### Which of the crystals of three elements meets a target band gap

This search uses PBEsol+D3(BJ) in GPAW to calculate the band gap of 14 crystals of three elements, one at a time, until one comes to 0.73 eV within 0.10 eV. For the record, PBEsol was used to relax the crystal structures before these values were calculated. Here is the mean atomic mass of every candidate, which is known beforehand.

<table>
<tr><th>candidate</th><th>mean atomic mass (u)</th></tr>
<tr><td>Ga3AlN4 (Amm2)</td><td>36.52</td></tr>
<tr><td>GaAuO2 (P6_3/mmc)</td><td>74.67</td></tr>
<tr><td>InAuO2 (P6_3/mmc)</td><td>85.95</td></tr>
<tr><td>MgCd2Te3 (Imm2)</td><td>105.32</td></tr>
<tr><td>Si2GeO6 (C2)</td><td>24.98</td></tr>
<tr><td>Mg5ZnO6 (P31m)</td><td>23.57</td></tr>
<tr><td>Ga5Sb3N2 (C2)</td><td>74.19</td></tr>
<tr><td>Ga2HgS4 (I-4)</td><td>66.90</td></tr>
<tr><td>GaAgO2 (P6_3/mmc)</td><td>52.40</td></tr>
<tr><td>AlAuO2 (P6_3/mmc)</td><td>63.99</td></tr>
<tr><td>LiGaTe2 (I-42d)</td><td>82.97</td></tr>
<tr><td>KBiF6 (P4_2/mcm)</td><td>45.26</td></tr>
<tr><td>KZnF3 (cubic perovskite)</td><td>32.29</td></tr>
<tr><td>In3Sb2P (P3m1)</td><td>103.16</td></tr>
</table>

Earlier results for crystals of three elements show that those with a higher mean atomic mass mostly have a smaller band gap, which helps guide the choice.

We start with Ga5Sb3N2. Its band gap comes out at 0.00 eV. The result is below the target. Moving to a lower mean atomic mass, we try AlAuO2 (63.99 u), which gives 0.73 eV. This crystal meets the target, so the search is done.